Among 14 crystals of four elements, we looked for one with a mean nearest-neighbour distance of 2.43 Å, within 0.03 Å. The mean nearest-neighbour distance was calculated with SevenNet-l3i5 in SevenNet, candidate by candidate. We already had the mean atomic mass of all candidates. Here it is.

```
candidate              mean atomic mass (u)
Ba2CoNiTe4 (P4mm)                       113
SrTiBi2O6 (R32)                          65
Ta2NbPN2 (Pm)                            86
Mg3Al2Si3N8 (Pm)                         20
SiGeSn4O8 (P3m1)                         50
Cd6SiGeO2 (Imm2)                         81
MgZn8SnO10 (P-4)                         41
GaInSbAs (I2_12_12_1)                    95
HfRuPb2O6 (Fm-3m)                        79
Ba2ZrNbO6 (P4/mmm)                       55
HgSnPb4Se6 (P-3m1)                      135
K2TaSbO6 (P4/mmm)                        48
ZrHf2TiO8 (Amm2)                         52
MgZnSeS (P3m1)                           50
```

Earlier results for crystals of four elements showed a pattern. Those with a higher mean atomic mass mostly had a larger mean nearest-neighbour distance. This guided the choice. The first candidate was Mg3Al2Si3N8. Its mean nearest-neighbour distance came out as 1.82 Å. The result was below the target. We chose HfRuPb2O6, whose mean atomic mass was higher at 79 u. It gave 2.18 Å. Fitting a straight line to the last two results gave a mean atomic mass of about 120 u. The next run was on Ba2CoNiTe4, with 113 u. The value was 2.79 Å. A linear estimate placed the target at a mean atomic mass of about 93 u. Among the remaining crystals, GaInSbAs was closest at 95 u. It came out at 2.62 Å. A straight line through the last two results put the target at a mean atomic mass of about 75 u. Of the crystals left, Cd6SiGeO2 came nearest, with 81 u. It gave 2.45 Å. That was within the tolerance, so this crystal was the one sought. No more crystals were tried.